Which of the crystals that contain cadmium has the wanted band gap

We have 13 crystals that contain cadmium. We want one whose band gap is 1.000 eV, give or take 0.100 eV. Candidates are calculated one by one with PBE+D3(BJ) in CP2K. Structural relaxation was done first, with PBEsol, not with the method used for the values here. The table below gives the known mean atomic mass of each candidate.

| candidate | structure | mean atomic mass (u) |
|---|---|---|
| MgCd5 | P-62m | 98 |
| Mg3CdH8 | Cmmm | 16 |
| ZnCdSn2O4 | Pmm2 | 60 |
| Zn2Cd2TeSe2S | P3 | 84 |
| ZnCd7S8 | P3m1 | 69 |
| Cs2CdSe2O6 | R-3m | 57 |
| Cd6AsP3 | R-3m | 84 |
| MgZn3CdO5 | Cm | 41 |
| LiCdAg2 | P4/mmm | 84 |
| Zn7CdTe2S6 | P3m1 | 64 |
| CdHgO2 | P3m1 | 86 |
| Cs2CdTe2O6 | R-3m | 66 |
| MgCd3S4 | Cmmm | 61 |

We use a rule from earlier results for crystals that contain cadmium. A higher mean atomic mass usually comes with a smaller band gap. This guides the choice. Our first choice is CdHgO2. The calculation gives 0.000 eV. The result is below the target. We move to ZnCd7S8, with a lower mean atomic mass of 69 u. Its result is 1.232 eV. A higher mean atomic mass should bring the value down. So we try Zn2Cd2TeSe2S, at 84 u. The result is 0.942 eV. So this crystal is the one sought. We stop here.